We look for the share of P replaced by As that brings the shear modulus of SnP (rock salt) to 41 GPa (tolerance 1 GPa), calculating with PET-OMAD-S in UPET 0.3.1. Keep in mind that runs are restricted to 0, 25, 50, 75 and 100 %.

We start at 100 % and get 29 GPa. Too low on the first run, at the edge of the range. Only one direction is left to search. With 50 %, the result is 36 GPa.

Drawing a straight line through the last two results gives roughly 14 %. The nearest setting we can use is 25 %, and it gives 40 GPa. That matches 41 GPa within the tolerance, so no more runs are needed.